Using HSE06@PBE in GPAW 26.7.0, I searched for the biaxial strain in the (110) plane that gives SrF2 (fluorite) a minimum direct gap of 9.07 eV, within 0.01 eV. I used structures that had been relaxed beforehand with PBEsol. I could only run the calculations at -1.2, 0, +1.2 and +2.4 %.

My first run is at -1.2 % and yields 9.23 eV. At the extreme setting used first, the computed value is too high. The remaining settings lie on a single side, and 0 % is taken next. It gives 9.17 eV. Drawing a straight line through the last two results, I expect the target at about +2.0 %. At +2.4 %, the nearest setting, I get 8.98 eV. A straight line through the last two runs reaches the target at about +1.3 %. The nearest available setting is +1.2 %, which gives 9.08 eV. This is within the tolerance, so I stopped after four runs.